# Thickness of a film with (110) faces as a means to set the electron affinity of AlN (zinc blende)

The question is at which thickness of a film with (110) faces the electron affinity of AlN (zinc blende) reaches 3.20 eV, within 0.01 eV. Calculations with RPBE in GPAW answer it. The available runs are limited to 6.2, 7.8, 9.3 and 10.9 Å.

The first run, at 7.8 Å, gives 3.11 eV.

This lies below the target. To find the direction, a second run is made at 10.9 Å. The result is 2.98 eV.

Moving this way made the value worse. So 6.2 Å, on the other side, is tried next. It gives 3.21 eV.

This is within the tolerance. The search ends here.